### Finding the share of S replaced by Se that gives GaCd2AgS4 (I-42m) a specified lattice parameter c

At which share of S replaced by Se does the lattice parameter c of GaCd2AgS4 (I-42m) come to 11.643 Å, within 0.030 Å? Calculations with PBEsol, carried out in the unnamed plane-wave code, are used to answer this. Calculations can be carried out only at the following settings: 0, 25, 50, 75 and 100 %.

The initial calculation at 75 % yields 11.473 Å. The value is too low, but the direction in which to move is not yet known. A second run is therefore made at 50 %, giving 11.347 Å. The direction of the last step was wrong. The next run, at 100 % on the other side, gives 11.624 Å. The target is reached at 100 %, where the result is 11.624 Å. This required three runs.